### Dependence of the band gap of LiNbO3 (R-3c) on pressure, with a search for a set value

The question addressed here is at which pressure the band gap of LiNbO3 (R-3c) equals 2.61 eV to within 0.01 eV. Calculations with PBE in Quantum ESPRESSO 7.5 are used to answer it. The available runs are restricted to the settings 0, 5, 10 and 20 GPa.

The search starts at 0 GPa, where the result is 2.50 eV.

Because the initial run was made at the extreme setting and its value was too low, the search could continue in one direction only. At 10 GPa the value is 2.66 eV.

From the last two runs, a linear estimate puts the target at approximately 6.9 GPa. The next run is therefore at 5 GPa, the nearest setting available, and gives 2.61 eV.

This lies within the tolerance, and the search is complete after three runs.